I wanted the biaxial strain in the (100) plane at which NbWSi3Ge (Amm2) has a density of 7.688 g/cm³, to within 0.020 g/cm³. To find it, I ran PBE in CP2K 2026.2. I have 0, +1.2, +2.4 and +3.6 % to choose from when setting up runs, and nothing in between.

Starting at 0 %, I get 8.166 g/cm³. The result so far is too high. Since stretching a crystal usually lowers its density, I moved to +2.4 %, which gives 7.841 g/cm³. The linear estimate from the last two points is about +3.5 %. I ran the closest available setting, +3.6 %, and got 7.687 g/cm³. That is within the tolerance, so the search ends here.